# Finding the biaxial strain in the (001) plane at which TaNbO5 (Pmn2_1) reaches a target volume per atom

Calculations with SevenNet-0 in SevenNet are used to find the biaxial strain in the (001) plane at which the volume per atom of TaNbO5 (Pmn2_1) equals 13.93 Å³ within 0.05 Å³. The available settings are -3, -1.5, 0, +1.5 and +3 %. No other setting can be run.

The first run, at 0 %, gives 14.41 Å³. It is known that stretching a crystal usually gives it more volume. Because the current value is too high, the next run used -3 % and obtained 13.93 Å³. This is within the tolerance. The search is complete after two runs.